# Setting the band gap of BeO (P4_2/mnm) by varying the biaxial strain in the (001) plane

Using PBEsol+D3 in SIESTA, we search for the biaxial strain in the (001) plane at which the band gap of BeO (P4_2/mnm) equals 7.22 eV, give or take 0.02 eV. Since calculations could be done at -2, -1, 0, +1 and +2 % only, the question must be answered among these values.

We begin at 0 % and obtain 7.09 eV. The result lies below the target, and the direction is not yet known, so we add a run at -2 %. It gives 7.30 eV. A linear estimate based on the last two results gives about -1.2 %. The closest setting available is -1 %, and there the result is 7.21 eV. This is within the tolerance, so the search ends here.